## Adjusting biaxial strain in the (0001) plane to reach a target mean nearest-neighbour distance in NiS (NiAs type)

The aim is to find the biaxial strain in the (0001) plane at which the mean nearest-neighbour distance of NiS (NiAs type) reaches 2.3723 Å, within 0.0020 Å, using PBE calculations in Quantum ESPRESSO 7.5. At present, the calculations can be carried out at -2.4, -1.2, 0, +1.2 and +2.4 % only.

At 0 %, the first result is 2.3775 Å. Our value at this stage is too high, and stretching a crystal usually moves its atoms apart. The next setting is therefore −2.4 %, with a result of 2.3564 Å. Next, −1.2 % is chosen because it lies between −2.4 % and 0 %, whose results enclose the target. It gives 2.3668 Å. At this point the search stops with no setting inside the tolerance. For the neighbours −1.2 % and 0 % the results enclose 2.3723 Å, and the nearer one is 0 %, with 2.3775 Å. Drawing a straight line between the two results gives about −0.6 % for the target.